## Finding the share of Se replaced by Te that gives InAgSe2 (R-3m) the wanted lattice parameter a

The task is to find the share of Se replaced by Te that brings the lattice parameter a of InAgSe2 (R-3m) to 7.2259 Å, within 0.0100 Å, using PBEsol in the unnamed code. Before guessing, remember that the setting can only be 0, 16.7, 50, 83.3 and 100 %, because those are the runs we are able to do.

Our first run is at 50 %, and it returns 7.0776 Å. Since the value is below the target and one run doesn't show the direction, we add a second run at 83.3 %, which gives 7.2041 Å. Still short of the target after that step, so the next run goes further, to 100 %. It gives 7.2641 Å. So the search ends without a hit. 83.3 % and 100 % are neighbours, and 7.2259 Å falls between their results, but neither is within the tolerance. The closer one is 83.3 %, at 7.2041 Å. A straight line between the two reaches 7.2259 Å at about 89 %.